### Locating the strain along [11-20] under uniaxial stress that yields a desired density for Se (P3_221)

Using VASP 6.6.1 with PBE+D3(BJ), we search for the strain along [11-20] under uniaxial stress that brings the density of Se (P3_221) to 5.325 g/cm³ within 0.006 g/cm³. No setting other than -1.5, 0, +1.5 and +3 % can be sampled.

At 0 %, the initial calculation yields 5.367 g/cm³.

The value obtained so far is too high. It is known that stretching a crystal usually lowers its density, so the search moves to +1.5 % and obtains 5.325 g/cm³. No further adjustment is required, as this result meets the tolerance.